For ZnTe (zinc blende), the shear strain between [110] and [001] giving a mean nearest-neighbour distance of 2.6105 Å within 0.0008 Å is located with PBEsol calculations in the unnamed code. Only 0, +1.5, +3 and +4.5 % are supported as settings for new runs.

A first run is made at 0 %, giving 2.6266 Å. With the end of the range already tried and found too high, the remaining settings all lay on one side. Of these, +1.5 % was chosen next. It gave 2.6208 Å. A straight line through the last two runs reaches the target at about +4.2 %. The nearest available setting is +4.5 %, which gives 2.6100 Å. With this, 2.6105 Å is matched within the tolerance after three runs, and the search is closed.